Which of 14 crystals that contain oxygen has a band gap of 3.77 eV, within 0.20 eV? We answer this by calculating the band gap with PBE in Quantum ESPRESSO, one candidate after the other. Before these calculations, the structures had been relaxed with PBEsol. The table below lists the mean atomic mass of each candidate, which is already known.

```
candidate,mean atomic mass (u)
BeO (wurtzite),13
AlAgO2 (P6_3/mmc),42
CsRbOs4O12 (I-4m2),65
SnCO4 (Cc),32
La2NiSnO6 (P4/mmm),55
Si3SnO8 (P3m1),28
HfTi2O6 (C2),41
AlRuBi2O6 (R-3),64
BaLi2MgP2O8 (P-3),26
NbInO4 (C2/m),45
MgCd3O4 (Pm-3m),53
Al2O3 (C2/m),20
ZrPtPb3O7 (I4mm),85
LaYAl2O6 (R32),38
```

Earlier results for crystals that contain oxygen show that those with a higher mean atomic mass mostly have a smaller band gap. This guides which candidate to try next.

1. The search begins with MgCd3O4, whose band gap is 0.00 eV.
2. The result is below the target. We move to a crystal with a lower mean atomic mass, BaLi2MgP2O8 at 26 u, and obtain 6.04 eV.
3. A straight line through the last two results puts the target at a mean atomic mass of about 36 u. Of the candidates left, LaYAl2O6 comes nearest (38 u), and it gives 4.55 eV.
4. Drawing a straight line through the last two results, we expect the target near a mean atomic mass of 44 u. The closest remaining candidate is NbInO4 at 45 u, which gives 3.59 eV.

That settles it after four runs: this crystal is the one we were looking for.